Calculations with PET-OMAD-S in UPET 0.3.1 are used to find the biaxial strain in the (100) plane that gives ZrTiCu2 (Amm2) a density of 7.22 g/cm³, with a tolerance of 0.01 g/cm³. Runs are available at -1.6, -0.8, 0, +0.8 and +1.6 % and at no intermediate or further settings.

At +0.8 %, the first calculation gives 7.11 g/cm³.

So far the result is too low. From physics, stretching a crystal usually lowers its density. Accordingly, −0.8 % was run next, and it gave 7.22 g/cm³. This is sufficiently close to the target of 7.22 g/cm³, so the search ends after two runs.